To find which of 10 films with (111) faces that contain platinum reaches a net spin moment per atom of 0.332 μB within 0.030 μB, the candidates are calculated one by one with r2SCAN in the unnamed plane-wave code. From earlier calculations, the density of states near the Fermi level is available for every candidate. These values appear in the table that follows.

```
candidate        crystal structure                     film  DOS within 0.2 eV of the Fermi level (states/eV per atom)
LaGdPt6(111)                     –   9 Å, La at the surface                                                       0.83
GdPt3(111)              Cu3Au type                    7.1 Å                                                       0.79
VPt3(111)               Cu3Au type                    6.8 Å                                                       1.07
GdZrPt6(111)                     –   9 Å, Zr at the surface                                                       0.83
MnPt3(111)              Cu3Au type                   11.3 Å                                                       0.76
Zn2Co3Pt15(111)                  –  11 Å, Zn at the surface                                                       0.89
Ti2Co3Pt15(111)                  –  11 Å, Ti at the surface                                                       0.97
GdScPt6(111)                     –   9 Å, Sc at the surface                                                       0.86
CoPt3(111)                       –  11 Å, Co at the surface                                                       0.79
Fe2Co3Pt15(111)                  –  11 Å, Fe at the surface                                                       0.83
```

For films with (111) faces that contain platinum, earlier results indicate that a higher density of states near the Fermi level usually comes with a smaller net spin moment per atom. The search uses this as a guide.

The first candidate is LaGdPt6(111), with a net spin moment per atom of 0.894 μB. Next comes Ti2Co3Pt15(111), chosen for its higher density of states near the Fermi level of 0.97 states/eV per atom because the last result was too high, and it yields 0.482 μB. To bring the value down, the next candidate is VPt3(111), whose density of states near the Fermi level is higher at 1.07 states/eV per atom. The result is 0.352 μB. This crystal is therefore the one that was sought.